This section searches 8 crystals of space group P3m1 that contain hydrogen for one whose band gap equals 0.38 eV, allowing a deviation of 0.01 eV. Each candidate is calculated separately in FLEUR MaX-R8.1 with WC. Structural relaxation had been carried out beforehand with PBE, and the resulting structures were used without further change.

The mean atomic mass of each candidate is already known and is listed in the following table.

```
candidate	mean atomic mass (u)
SrGaSnH	69.27
CaGaSiH	34.72
BaGaGeH	70.17
SrGaGeH	57.75
CaGaGeH	45.86
SrGaSiH	46.61
GaCdGeH	63.94
CaGaSnH	57.38
```

Among crystals of space group P3m1 that contain hydrogen, a higher mean atomic mass has generally been found to accompany a smaller band gap in earlier results. The selection of candidates is guided accordingly.

1. As the first candidate, SrGaGeH is calculated, yielding a band gap of 0.26 eV.
2. Since the result falls short of the target, the next candidate is chosen with a lower mean atomic mass. This is CaGaGeH, with a mean atomic mass of 45.86 u, and its calculation yields 0.38 eV.

This crystal is therefore the one that was sought, and the search ends after two runs.